The strain along [0001] under uniaxial stress at which MgZn3O4 (P3m1) attains a minimum direct gap of 1.161 eV, within 0.006 eV, is sought through calculations with PBE in FLEUR. Structures had previously been relaxed with PBEsol. Results are available solely for 0, +1.5, +3 and +4.5 %.

Run one, at 0 %, gives 1.238 eV. A value above the target at the outermost setting leaves settings on one side only. The next, +1.5 %, yields 1.204 eV. A straight line through the last two runs reaches the target at about +3.4 %, and the nearest available setting, +3 %, gives 1.164 eV. The result matches the target of 1.161 eV within the tolerance, so the search ends after three runs.